The maximum zone-centre phonon frequency without LO shift of 13 crystals that contain lead is calculated one candidate at a time, with rVV10 in the unnamed plane-wave code, until one reaches 184 cm⁻¹ within 30 cm⁻¹. For each candidate, the volume per atom from earlier calculations is:

```
candidate  structure  volume per atom (Å³)
TaPb2BiO6       Pmm2                  17.3
ZnPbS2        P6_3mc                  24.8
GePbC2         P-6m2                  19.0
YPbAsI2        P-6m2                  44.7
ScPbSbBr2      P-6m2                  42.8
SnPb2I6        P-3m1                  42.2
ZnPb2Br6      I4/mmm                  29.1
ScPbAsI2       P-6m2                  41.0
ScPbPCl2       P-6m2                  34.2
Pb2SeO         P-4m2                  25.0
PbH9C3I       P2_1/m                  13.0
Pb2TeO         P-4m2                  27.6
PbSeO3        P2_1/m                  16.3
```

Within crystals that contain lead, earlier results show volume per atom and maximum zone-centre phonon frequency without LO shift mostly moving in opposite directions, a larger volume per atom with a lower maximum zone-centre phonon frequency without LO shift. This guides the search.

TaPb2BiO6 is calculated first and gives 776 cm⁻¹.

The value lies above the target, so Pb2SeO is chosen for its larger volume per atom, 25.0 Å³. It yields 157 cm⁻¹.

The result is within the tolerance. This crystal is the one sought, found after two runs.